We want the share of As replaced by Sb at which the mean nearest-neighbour distance of Al5GaAs6 (Pmm2) comes to 2.4887 Å, give or take 0.0100 Å. Calculations with PET-MAD-S 1.6 in UPET 0.3.1 should tell us. The choice is restricted to the settings we can actually run, which are 0, 33.3, 66.7, 83.3 and 100 %.

Our first run is at 66.7 %. It comes out at 2.5404 Å. Too high so far. One run is not enough to know which way to go, so a second one at 100 % follows, giving 2.6727 Å.

Since the result moved the wrong way, we go to the other side, at 0 %, and get 2.4580 Å. With the target somewhere between 0 % and 66.7 %, we pick 33.3 % from that range. It comes out at 2.4954 Å. Close enough to the target of 2.4887 Å, so we are done after four runs.